Task: find which of 11 films that contain nitrogen has an electron affinity of 3.64 eV, within 0.10 eV. Electron affinity is calculated one candidate at a time with LDA in VASP. Crystal structures were relaxed beforehand with PBEsol. The table lists the band gap of every candidate, taken from earlier calculations.

```
candidate          crystal structure                    film  band gap (eV)
GaInAsN(11-20)                  P3m1                   7.5 Å            0.5
ZnSnN2(11-20)                   P3m1                   6.8 Å            0.2
CdCN2(110)                     I-42d                  10.3 Å            2.1
Ge2SiN4(010)                  P2_1/m                   4.5 Å            0.6
ScAl2InN4(11-20)                P3m1                   8.3 Å            1.4
Sc2Al3GaN6(10-10)                  –  9 Å, Sc at the surface            2.1
YSc3InN5(110)                   I4mm                   9.2 Å            0.6
Sc2InN3(110)                  I4/mmm                   6.8 Å            1.3
GaAlN2(11-20)                   P3m1                   4.7 Å            1.6
MgSiN2(11-20)                   P3m1                  10.8 Å            1.7
ScAlN2(11-20)                   P3m1                  10.0 Å            2.2
```

Earlier results for films that contain nitrogen show that those with a larger band gap mostly have a smaller electron affinity. This guides the choice of the next candidate.

Ge2SiN4(010) is calculated first and gives 5.70 eV.

The value is too high. MgSiN2(11-20), whose band gap is larger at 1.7 eV, gives 3.18 eV.

To raise the value, ScAl2InN4(11-20) (band gap 1.4 eV, so smaller) is tried: 3.68 eV.

This is close enough to 3.64 eV. The crystal sought has been found after three runs.